Among 16 films with (110) faces, we looked for a crystal whose ionisation energy came to 5.97 eV, to within 0.08 eV, running PBEsol+D3(BJ) in GPAW for one candidate at a time. The geometries came from an earlier relaxation with PBE. Earlier calculations had already given us the band gap of all the candidates. They are listed here.

| candidate | crystal structure | film | band gap (eV) |
|---|---|---|---|
| Sn(110) | diamond | 7.0 Å, H-capped | 0.737 |
| InCuSe2(110) | I-42d | 8.3 Å | 0.573 |
| HgTe(110) | – | 7 Å, Te at the surface | 0.723 |
| Hg3TeS2(110) | – | 7 Å, S at the surface | 0.356 |
| ZnBeSe2(110) | I-42d | 7.8 Å | 2.665 |
| GaP(110) | zinc blende | 5.8 Å | 0.475 |
| Cd5Te3S2(110) | – | 12 Å, S at the surface | 0.812 |
| ZnO(110) | zinc blende | 9.8 Å | 1.094 |
| BaCaCl4(110) | – | 10 Å, Ca at the surface | 4.343 |
| LiCdAs(110) | half-Heusler | 11.2 Å | 0.327 |
| SiS2(110) | I-42d | 12.0 Å | 2.435 |
| GaAgSe2(110) | I-42d | 8.6 Å | 1.270 |
| BaSrCl4(110) | – | 10 Å, Sr at the surface | 4.530 |
| MgO(110) | rock salt | 9.0 Å | 2.050 |
| Hg3TeSe2(110) | – | 7 Å, Se at the surface | 0.513 |
| GaN(110) | zinc blende | 11.3 Å | 1.443 |

For films with (110) faces, earlier results suggested that when the band gap was larger, the ionisation energy was mostly higher too. That steered the choice.

We started with GaN(110), which gave 5.85 eV. The value was too low. Next came MgO(110), a crystal with a larger band gap (2.050 eV), and it gave 4.73 eV. Against the rule, MgO(110) ended up further from the target, a reminder that band gap was not everything. We carried on. To bring the value up, the next pick had a larger band gap. It was BaCaCl4(110), whose band gap was 4.343 eV, and the result was 6.56 eV. It was too high, so we went for a crystal with a smaller band gap. That was ZnBeSe2(110), at 2.665 eV, and it came out at 5.94 eV. That matched 5.97 eV, which made this the crystal we had been after.